For Si3N4 (P6_3/m) we search for the share of Si replaced by Ge that gives a volume per atom of 11.1 Å³ within 0.1 Å³. Each run is a PET-OMat-S+D3(BJ) calculation in UPET. Runs are possible only at 0, 33.3, 50, 83.3 and 100 %.

Starting point: 83.3 %, which gives 12.1 Å³.

Above target. To learn which way the value moves, we run at 100 % as well and obtain 12.5 Å³.

Going the other way this time, we run at 50 % and obtain 11.4 Å³.

Fitting a straight line to the last two runs gives an estimate of about 36 %. We take 33.3 %, as close as we can get, and obtain 11.1 Å³.

That is close enough to 11.1 Å³ to count, so the search ends after four runs.